**Finding the pressure that gives Sr2ZrRuO6 (P4/mmm) a chosen mean nearest-neighbour distance**

The task here is to find the pressure at which the mean nearest-neighbour distance of Sr2ZrRuO6 (P4/mmm) comes to 2.173 Å, within 0.002 Å. We answer it by calculation with PET-OMat-S in UPET. Only a discrete set of settings can be examined here, namely 0, 2, 4 and 8 GPa.

Starting at 2 GPa, we find 2.170 Å.

It helps here to recall that pressure usually brings the atoms closer together. The value obtained so far is too low, so the next run uses 0 GPa, on the side this indicates, and yields 2.178 Å.

No available setting reaches 2.173 Å within the tolerance. The target lies between the results for the neighbouring settings 0 GPa and 2 GPa, but neither result is close enough. The closer of the two is 2 GPa, with 2.170 Å. A straight line between the two results reaches the target at about 1.2 GPa.